The target is a shear modulus of 116.2 GPa, within 4.0 GPa. There are 10 crystals of the ReO3 type to choose from. Candidates are calculated one by one, using PET-MAD-S 1.6 in UPET. We start from known values. Earlier calculations give the volume per atom of all candidates, listed here.

| candidate | volume per atom (Å³) |
|---|---|
| WSe3 | 29.2 |
| WO3 | 13.7 |
| YF3 | 20.5 |
| MoO3 | 13.6 |
| ScF3 | 16.4 |
| AlF3 | 11.7 |
| TcO3 | 13.0 |
| InF3 | 17.6 |
| OsO3 | 13.0 |
| ReO3 | 13.1 |

For crystals of the ReO3 type, earlier results link two properties. When the volume per atom is larger, the shear modulus is mostly lower. The search follows this trend.

The search begins with OsO3. The shear modulus is 129.3 GPa. That is too high. So the next crystal should have a larger volume per atom. The choice is WO3, with a volume per atom of 13.7 Å³. It gives 117.5 GPa. This crystal meets the target of 116.2 GPa. The search is complete.